The aim is to find the share of V replaced by Nb at which the mean nearest-neighbour distance of VSeS (single layer) reaches 2.537 Å, within 0.006 Å. This is determined with MACE-MPA-0 calculations in MACE. Runs are available at 0, 25, 50, 75 and 100 % and at no intermediate or further settings.

Starting at 0 %, the calculated value is 2.407 Å. With the first run at the edge of the range giving too low a value, the search could only move in one direction. 25 % was therefore used next and gave 2.417 Å. The last step went in the right direction but not far enough, so the next run is at 50 %. It gives 2.444 Å. The last step did not go far enough, although the direction was correct. The run at 100 % gives 2.534 Å. This is within the tolerance, so the search ends after four runs.

All runs described above are summarised in the following table in chronological order.

```json
[
  {"share replaced (%)": 0, "mean nearest-neighbour distance (Å)": 2.407},
  {"share replaced (%)": 25, "mean nearest-neighbour distance (Å)": 2.417},
  {"share replaced (%)": 50, "mean nearest-neighbour distance (Å)": 2.444},
  {"share replaced (%)": 100, "mean nearest-neighbour distance (Å)": 2.534}
]
```